Cs2TeI6 (Fm-3m): band gap controlled by pressure

We sought the pressure at which the band gap of Cs2TeI6 (Fm-3m) reaches 1.25 eV within 0.01 eV, using WC calculations in ABINIT 10.8.3. Structural relaxation had been carried out beforehand using r2SCAN. Calculations are available only at the following settings: 0, 0.5, 1, 1.5 and 2 GPa.

The search started at 0.5 GPa with a result of 1.15 eV.

This lies below the target. A second run at 1.5 GPa, needed to determine the direction of change, yields 1.02 eV.

The straight line through the last two points meets the target at roughly −0.27 GPa. We therefore ran 0 GPa, the nearest available setting, and obtained 1.25 eV.

The result is within the tolerance, so no further runs were required.